## Searching among crystals that contain strontium for a chosen band gap

The task is to find, among 14 crystals that contain strontium, one with a band gap of 3.78 eV, give or take 0.10 eV. Candidates are calculated one by one with LDA in Quantum ESPRESSO.

The formation energy of every candidate is known from earlier calculations and is listed here.

```json
[
  {"candidate": "Sr2NbMoO6", "structure": "P4/mmm", "formation energy (eV/atom)": -3.049},
  {"candidate": "Sr2SnPbO6", "structure": "P4/mmm", "formation energy (eV/atom)": -2.233},
  {"candidate": "Sr2RuSnO6", "structure": "P4/mmm", "formation energy (eV/atom)": -2.318},
  {"candidate": "Sr4Ti2NbSnO12", "structure": "I4/mmm", "formation energy (eV/atom)": -3.231},
  {"candidate": "Sr2ZrTiO6", "structure": "Fm-3m", "formation energy (eV/atom)": -3.602},
  {"candidate": "BaSrZnMoO6", "structure": "F-43m", "formation energy (eV/atom)": -2.714},
  {"candidate": "SrTiO3", "structure": "cubic perovskite", "formation energy (eV/atom)": -3.579},
  {"candidate": "SrCaSn2O6", "structure": "P4/mmm", "formation energy (eV/atom)": -2.489},
  {"candidate": "SrNbO3", "structure": "P4/mbm", "formation energy (eV/atom)": -3.254},
  {"candidate": "SrAl2H2", "structure": "P-3m1", "formation energy (eV/atom)": -0.427},
  {"candidate": "Sr2TiPtO6", "structure": "I4/m", "formation energy (eV/atom)": -2.752},
  {"candidate": "Sr3Ti2SnO9", "structure": "P-3m1", "formation energy (eV/atom)": -3.234},
  {"candidate": "Sr2ZrHfS4O2", "structure": "C2/m", "formation energy (eV/atom)": -2.525},
  {"candidate": "SrHfO3", "structure": "P4/mbm", "formation energy (eV/atom)": -3.770}
]
```

Among crystals that contain strontium, a higher formation energy has usually gone together with a smaller band gap. That pattern steers the search.

We start with Sr4Ti2NbSnO12, which gives 0.00 eV. That is too low, so the next candidate should have a lower formation energy: SrHfO3, with -3.770 eV/atom. It gives 3.71 eV. With that result, the search has found its crystal, after two runs.